The target is a net spin moment per atom of 0.594 μB with a tolerance of 0.050 μB, among 15 crystals of space group P4mm. Calculations use PBE in GPAW 26.7.0, one candidate at a time. Structure relaxation had been done beforehand with PBEsol.

From earlier calculations, the candidates have the following densities of states near the Fermi level:

```
candidate,DOS within 0.2 eV of the Fermi level (states/eV per atom)
AlGaCoPd,0.442
AlFeCoNi,0.848
Mg2Fe3Co3C2,0.700
Mn2Au2SbAs,0.507
Fe3NiPt,0.832
Co3Ni3Ru2,1.538
BaYMnCuO5,0.228
Fe2Co3Pt3,0.783
Fe2Co3Ni3,0.780
Co3Ni3Pt2,1.133
Fe4SbAs,0.925
Cd2Fe3Co3C2,0.836
Na2Mn2CS,0.620
MgFeCuMo,0.654
Fe2Co3Pd3,0.756
```

Among crystals of space group P4mm, a higher density of states near the Fermi level has mostly gone with a larger net spin moment per atom in earlier results, and the search uses this. The first candidate is Mn2Au2SbAs, with a net spin moment per atom of 0.053 μB. The result lies below the target. A crystal with a higher density of states near the Fermi level comes next, Fe3NiPt (0.832 states/eV per atom), and gives 1.792 μB. A linear estimate from the last two results places the target near a density of states near the Fermi level of 0.608 states/eV per atom. The closest candidate left is Na2Mn2CS, at 0.620 states/eV per atom, which yields 0.352 μB. Drawing a straight line through the last two points gives a density of states near the Fermi level of about 0.656 states/eV per atom for the target. MgFeCuMo, with 0.654 states/eV per atom, is the nearest remaining candidate and gives 0.588 μB. After four runs, MgFeCuMo reaches 0.588 μB, close enough to 0.594 μB.